**Search among crystals of three elements for a set mean nearest-neighbour distance**

Among 12 crystals of three elements, we look for a mean nearest-neighbour distance of 2.989 Å within 0.030 Å, calculating one candidate after another with LDA in SIESTA 5.4.2. We start from the mean atomic mass of each candidate, already available and shown below.

| candidate | structure | mean atomic mass (u) |
|---|---|---|
| TaAgO3 | cubic perovskite | 67 |
| WMoSe4 | P-6m2 | 99 |
| SnPb2Se3 | Immm | 128 |
| Mn3GaC | Pm-3m | 49 |
| Ga2PN | R3m | 46 |
| HfSn3O8 | P2/m | 55 |
| TaNbO5 | Pm | 51 |
| Au3SnSb | P2/m | 166 |
| NiIr2Si6 | Immm | 68 |
| Mg2SnF6 | P-62m | 31 |
| MgZnTe2 | P3m1 | 86 |
| WGeO5 | I4mm | 48 |

The choice is guided by earlier results for crystals of three elements: where the mean atomic mass is higher, the mean nearest-neighbour distance is mostly larger as well.

The calculation for Ga2PN, the first candidate, yields a mean nearest-neighbour distance of 2.057 Å.

Since the value is below the target, we turn to SnPb2Se3, with a higher mean atomic mass of 128 u. It returns 3.000 Å.

This is within the tolerance, so this crystal is the one sought.